I want to find the biaxial strain in the (001) plane at which the minimum direct gap of Si5Sn (P2_1/m) reaches 0.528 eV, within 0.004 eV, using r2SCAN calculations in VASP 6.6.1. The settings open to me are -1, 0, +1 and +2 %, and nothing else.

At +1 % the result is 0.518 eV. That falls short of the target. I needed a second point to see the direction and took 0 %: 0.496 eV.

Further from the target than before. On the other side, +2 % gives 0.537 eV. End of search, no setting found. The results for the neighbouring settings +1 % and +2 % bracket 0.528 eV, yet both miss the tolerance. Best is +2 %, giving 0.537 eV. By linear interpolation the target would sit near +1.5 %.